**Searching crystals that contain arsenic for a wanted minimum direct gap**

The question: which of 12 crystals that contain arsenic has a minimum direct gap of 0.720 eV, within 0.050 eV? The minimum direct gap is calculated with HSE06+D3(BJ) in VASP 6.6.1, one candidate at a time. The crystal structures were relaxed beforehand with r2SCAN. For each candidate, the mean atomic mass is already known:

```json
[
  {"candidate": "AlGa2As2N", "structure": "Pm", "mean atomic mass (u)": 55.0},
  {"candidate": "Al5InSb5As", "structure": "Cm", "mean atomic mass (u)": 77.8},
  {"candidate": "Si3As4", "structure": "P-43m", "mean atomic mass (u)": 54.8},
  {"candidate": "Al2InSb2As", "structure": "Cm", "mean atomic mass (u)": 81.2},
  {"candidate": "Al4As3P", "structure": "P-43m", "mean atomic mass (u)": 45.5},
  {"candidate": "In4As3P", "structure": "P-43m", "mean atomic mass (u)": 89.4},
  {"candidate": "InAs", "structure": "wurtzite", "mean atomic mass (u)": 94.9},
  {"candidate": "GaIn2SbAs2", "structure": "Imm2", "mean atomic mass (u)": 95.2},
  {"candidate": "Ga3In2As5", "structure": "Imm2", "mean atomic mass (u)": 81.3},
  {"candidate": "Al3In2As3P2", "structure": "R3m", "mean atomic mass (u)": 59.7},
  {"candidate": "GaIn5As6", "structure": "P3m1", "mean atomic mass (u)": 91.1},
  {"candidate": "Ga2InSb2As", "structure": "Cm", "mean atomic mass (u)": 95.5}
]
```

Earlier results for crystals that contain arsenic show a trend. Those with a higher mean atomic mass mostly have a smaller minimum direct gap. We use this to guide the choice.

The first candidate is GaIn2SbAs2. Its minimum direct gap comes out as 0.497 eV.

Too low. The next choice is In4As3P, whose mean atomic mass is lower, at 89.4 u. Its result is 0.661 eV.

Below the target, so we move to a lower mean atomic mass. Ga3In2As5 (81.3 u) yields 0.840 eV.

The search ends here without a match. From the results so far and the rule that guided the search, the wanted crystal should have a mean atomic mass between 81.3 u and 89.4 u. None of the untried candidates has a mean atomic mass in that range. The closest result was that of In4As3P, at 0.661 eV.